## Crystals that contain tin: identification of a crystal with a specified volume per atom

A crystal with a volume per atom of 17.9 Å³ (tolerance 0.8 Å³) is sought among 8 crystals that contain tin. Each candidate is calculated in turn, using BLYP+D4 in VASP 6.6.1. Already available for all candidates is the mean atomic mass:

| candidate | structure | mean atomic mass (u) |
|---|---|---|
| SnO | P4/nmm | 67 |
| SnO2 | fluorite | 50 |
| SnSe | rock salt | 99 |
| CsSnI3 | cubic perovskite | 126 |
| AlSn | WC type | 73 |
| Sr3SnO | Pm-3m | 80 |
| SnTe | rock salt | 123 |
| SnO2 | rutile | 50 |

Earlier results for crystals that contain tin show that those with a higher mean atomic mass mostly have a larger volume per atom. This trend, which holds for crystals that contain tin, was used to guide the choice.

The search begins with CsSnI3, which gives 49.0 Å³. This is too high, so a crystal with a lower mean atomic mass is taken next: SnO2 (fluorite), with 50 u. It gives 11.3 Å³. By the linear estimate, the mean atomic mass should be about 63 u. Nearest among the remaining crystals: SnO, 67 u, giving 18.2 Å³. With this result the search ends, since this crystal is the one being looked for.